### Screening crystals of space group Cm that contain phosphorus by mean nearest-neighbour distance

This search goes through 12 crystals of space group Cm that contain phosphorus to find one whose mean nearest-neighbour distance is 2.567 Å, within 0.008 Å. Candidates are run one at a time with PET-MAD-S 1.6 in UPET. We already have the mean atomic mass for all candidates, as listed here.

| candidate | mean atomic mass (u) |
|---|---|
| Nb6AsP5 | 66 |
| AlGa5SbP5 | 54 |
| AlIn4BAs5P | 75 |
| Al5GaSbAs3P2 | 51 |
| Al3Ga3AsP5 | 43 |
| In4AsP3 | 78 |
| AlIn3Sb2P2 | 85 |
| Al3InSb2P2 | 63 |
| K4AgAuP2 | 65 |
| AlInBP3 | 41 |
| Al2In2As3P | 67 |
| Al4Ga2AsP5 | 40 |

Earlier results for crystals of space group Cm that contain phosphorus show that those with a higher mean atomic mass mostly have a larger mean nearest-neighbour distance. This guides which candidate to try next.

For the first candidate, AlInBP3, the calculation gives 2.155 Å.

Since the value is too low, we pick In4AsP3, whose mean atomic mass is higher at 78 u. The calculation gives 2.567 Å.

This crystal therefore meets the target of 2.567 Å, and the search is complete after two runs.